We look for the strain along [010] under uniaxial stress that brings the volume per atom of ZnSnO3 (C2/m) to 12.279 Å³, allowing a tolerance of 0.008 Å³. The calculations use rigid-ion Morse in LAMMPS 22 Jul 2025. Calculations are available only at 0, +1.2, +2.4 and +3.6 %, so the answer has to be one of these settings.

Starting at 0 %, we find 12.122 Å³.

At present the result is too low. We know that stretching a crystal usually gives it more volume, and this points towards +1.2 %. That setting gives 12.179 Å³.

A straight line through the last two runs reaches the target at about +3.3 %. The nearest available setting is +3.6 %, which gives 12.284 Å³.

The result is therefore acceptable and no further runs are needed.